I ran r2SCAN+rVV10 in VASP 6.6.1 to find the strain along [010] under uniaxial stress at which Ta2WCN2 (Amm2) reaches a transverse strain of 0.857 %. The tolerance was 0.080 %. I can only run it at -3, -1.5, +1.5 and +3 %.

At +3 %, the first result is -0.786 %.

Right now the value is too low. Since a crystal that is stretched in one direction usually shrinks across it, I moved to -1.5 %. The value there is 0.403 %.

Drawing a straight line through the last two points puts the target near -3.2 %. The nearest setting I can use is -3 %. It gives 0.817 %.

That is close enough to the target of 0.857 %, and I stopped there.